For AlAs (zinc blende), we look for the share of As replaced by Sb that gives a Debye temperature of 391.75 K (within 7.00 K). Calculations with r2SCAN+D3(BJ) in VASP 6.6.1 will tell us. Keep in mind that we cannot pick any setting we like. Runs exist for 0, 25, 50, 75 and 100 % and nothing else.

Run one, at 100 %, gives 298.29 K.

The first run sat at the edge of the available settings. Its result was too low, so every remaining candidate lies on one side. We try 75 % and get 319.20 K.

The value improved but has not reached the target. We push on to 50 %. This gives 343.78 K.

Fit a straight line to the last two points. The target falls at roughly 1 %. So we run at 0 %, the nearest setting. We get 407.80 K.

The target lies between the results at 0 % and 50 %. So we try 25 %, which lies between them. It gives 373.19 K.

No setting reaches the target. The target of 391.75 K lies between the results for 0 % and 25 %, which are neighbours, but neither is within the tolerance. The closest is 0 %, with 407.80 K. A straight line between the two results reaches the target at about 12 %.